Finding the pressure that gives GeBi2Te2S2 (Imm2) a target lattice parameter a

This section searches for the pressure at which GeBi2Te2S2 (Imm2) has a lattice parameter a of 5.66 Å, within 0.01 Å. The runs use vdW-DF-cx in SIESTA. Results are available for 0, 2, 4 and 6 GPa, and nowhere in between.

A first calculation at 0 GPa yields 5.76 Å. It is known that pressure usually shortens the lattice parameters. With the current value too high, the next setting is 4 GPa, and it gives 5.66 Å. Since this lies within the tolerance of the target, no further runs are needed.